The aim is to find the strain along [001] under uniaxial stress at which Ti2Si3Ge (C222) has a mean nearest-neighbour distance of 2.5486 Å to within 0.0020 Å, using PET-OMAD-S in UPET. The settings open to us are limited to -0.75, 0, +0.75 and +1.5 %.

A first calculation at -0.75 % yields 2.5155 Å.

The current value is too low. As stretching a crystal usually moves its atoms apart, 0 % is the sensible next step, and it gives 2.5275 Å.

The last two points, joined by a straight line, meet the target at about +1.32 %. We used +1.5 %, the nearest setting, which gives 2.5499 Å.

Close enough to 2.5486 Å, so the search is complete.